Runs with r2SCAN in Quantum ESPRESSO were made to find the biaxial strain in the (0001) plane at which NaLiTaNbO6 (R3) had a minimum direct gap of 3.48 eV, within 0.01 eV. These calculations started from structures that had already been relaxed with PBEsol. Runs were possible only at the following settings: -0.75, 0, +0.75 and +1.5 %.

A first calculation was made at 0 %. The result was 3.51 eV.

As the value exceeded the target and one run could not show the direction, a second run was made at +0.75 %. It returned 3.47 eV. This value was accepted as within the tolerance, which ended the search.